The aim is to find the biaxial strain in the (0001) plane giving CaZrO3 (P3m1) a density of 4.636 g/cm³, accurate to 0.008 g/cm³. Each run is a SevenNet-l3i5+D3(BJ) calculation in SevenNet. The runs are restricted to -2, -1, 0, +1 and +2 %. No other settings can be used.

The search begins with a run at 0 %, giving 4.677 g/cm³.

So far the result is too high, and we know that stretching a crystal usually lowers its density. That points to +2 % as the next setting. It gives 4.604 g/cm³.

Drawing a straight line through the last two results puts the target at roughly +1.1 %. We therefore run at +1 %, the closest setting available, and get 4.638 g/cm³.

That is close enough to the target of 4.636 g/cm³, and the search stops after three runs.